Among 12 crystals that contain potassium, a crystal with a mean nearest-neighbour distance of 2.11 Å, within 0.03 Å, is sought. Candidates are calculated one after the other with SevenNet-0 in SevenNet. The table below lists the known mean atomic mass of each candidate.

```
candidate          structure  mean atomic mass (u)
RbKAl2F8                Cmmm                 27.54
KAuC2N2                  R-3                 48.02
KNaNiF4                 I4mm                 28.11
KNaNb2O6              P4/mmm                 34.39
KFe2As2               I4/mmm                 60.13
K2TiWO6                 Amm2                 40.59
K4AuPd3Pb4              C222                125.12
K2ReI4Cl2             I4/mmm                 93.66
KGaSeO                  Pmm2                 50.95
KNbS3                    R3m                 45.64
KMnF3       cubic perovskite                 30.21
KInCu2O4                Amm2                 43.13
```

For crystals that contain potassium, it is known from earlier results that a higher mean atomic mass mostly goes with a larger mean nearest-neighbour distance. Candidates are chosen with this in mind.

1. A first calculation was made for KAuC2N2, giving 1.60 Å.
2. Since the result was too low, K2ReI4Cl2 was chosen next for its higher mean atomic mass of 93.66 u. A value of 2.86 Å was obtained.
3. Drawing a straight line through the last two results gives a mean atomic mass of about 66.49 u for the target. Among those left, KFe2As2 (60.13 u) is nearest, and it yielded 2.55 Å.
4. That is too high, so the next candidate should have a lower mean atomic mass: KGaSeO, with a mean atomic mass of 50.95 u. It gives 2.24 Å.

At this stage the search is considered complete, with no crystal found. The results so far, read together with the search rule, point to a mean atomic mass between 48.02 u and 50.95 u. No untried candidate is located in that range. Of all the results, the one for KGaSeO came closest, at 2.24 Å. The total effort amounted to four runs.